For Zn (hcp), the question is which share of Zn replaced by Mg yields a volume per atom of 22.399 Å³ within 0.400 Å³. Calculations with r2SCAN, carried out in GPAW 26.7.0, provide the answer. Calculations are available only at the following settings: 0, 25, 50, 87.5 and 100 %.

We begin at 87.5 %, where the calculation yields 21.200 Å³. Being below the target, this result calls for a second run to fix the direction. At 50 %, the value is 17.297 Å³.

A linear estimate from the last two results places the target near 99 %. We therefore run at 100 %, the closest available setting, and obtain 22.601 Å³. That result is close enough to the target, so no further runs are needed. In total the search took three runs.